## Determination of the biaxial strain in the (0001) plane yielding a specified minimum optical phonon frequency for TiS2 (CdI2 type)

The question is at which biaxial strain in the (0001) plane the minimum optical phonon frequency of TiS2 (CdI2 type) comes to 136 cm⁻¹, within 3 cm⁻¹. It was answered by calculations with PBE+D3(BJ) using GPAW. The settings available for the runs are limited to -3, 0, +1.5 and +3 %.

The first run, at 0 %, gave 166 cm⁻¹. The result exceeds the target. Since one run cannot indicate the direction, a further run was made at −3 %, which yielded 190 cm⁻¹. A linear estimate from the last two runs places the target near +3.8 %. The run was made at +3 %, the closest setting available, and gave 137 cm⁻¹. This result is within the tolerance, so the search was concluded.